Here we search 10 films that contain ruthenium for one whose surface energy comes to 2.557 J/m² within 0.050 J/m². Calculations with LDA in GPAW are run for one candidate at a time.

For each candidate, the mean nearest-neighbour distance is known from previous calculations. These values are collected here.

| candidate | crystal structure | film | mean nearest-neighbour distance (Å) |
|---|---|---|---|
| RuGe(001) | P2_13 | 4.8 Å | 2.372 |
| Ga2CoRu(110) | P4/mmm | 4.1 Å | 2.436 |
| Al2CoRu(001) | P2_1 | 9.3 Å | 2.399 |
| AlRu(110) | CsCl type | 10.5 Å | 2.547 |
| NbAlRu2(110) | P4/mmm | 4.3 Å | 2.537 |
| ScRuGe(10-10) | P-62m | 17.8 Å | 2.545 |
| TiRu(110) | CsCl type | 10.7 Å | 2.564 |
| RhRu2(001) | C2/c | 10.6 Å | 2.573 |
| Ga3Ru(100) | P4_2/mnm | 6.4 Å | 2.415 |
| Al2Ru(110) | antifluorite | 8.2 Å | 2.459 |

Our choice was guided by earlier results for films that contain ruthenium, which show that those with a larger mean nearest-neighbour distance mostly also have a higher surface energy.

The calculation for RuGe(001), the first candidate, gives 1.622 J/m². The result is below the target. Following the rule of thumb, we turn to a larger mean nearest-neighbour distance and try NbAlRu2(110) (2.537 Å), which gives 2.543 J/m². The calculation for NbAlRu2(110) gives 2.543 J/m², which meets the target. We needed two runs in all.